Crystals that contain palladium: selection by mean nearest-neighbour distance

Calculations with r2SCAN in VASP, made for one candidate at a time, are used to identify which of 12 crystals that contain palladium has a mean nearest-neighbour distance of 2.473 Å, within 0.020 Å. Listed below is the mean atomic mass of each candidate, known before the search.

| candidate | structure | mean atomic mass (u) |
|---|---|---|
| In2Pd | antifluorite | 112 |
| Ni2PdPtSi2Ge2 | Pm | 78 |
| PdPtTe4 | Pca2_1 | 135 |
| PdPtSiGe | Pm | 101 |
| AlPd4 | I4/m | 91 |
| Pd4Pt2Si3 | Amm2 | 100 |
| Pd2Si | antifluorite | 80 |
| HfPd | Cmcm | 142 |
| PdGe2 | Cmce | 84 |
| Pd3PtS4 | Fmmm | 80 |
| InPd2 | Pnma | 109 |
| Pd5PtSi2Ge | Amm2 | 95 |

For crystals that contain palladium, earlier results indicate that the mean nearest-neighbour distance is mostly larger where the mean atomic mass is higher. This trend guides the choice.

As a starting point, AlPd4 is calculated, giving a mean nearest-neighbour distance of 2.720 Å. Because the last result is too high, Ni2PdPtSi2Ge2 is chosen next for its lower mean atomic mass, 78 u. It yields 2.356 Å. This is too low, so a crystal with a higher mean atomic mass comes next: PdGe2, whose mean atomic mass is 84 u. It gives 2.581 Å. This is too high, so a crystal with a lower mean atomic mass comes next: Pd2Si, whose mean atomic mass is 80 u. It gives 2.464 Å. Since its value falls within the tolerance, this crystal is the one sought.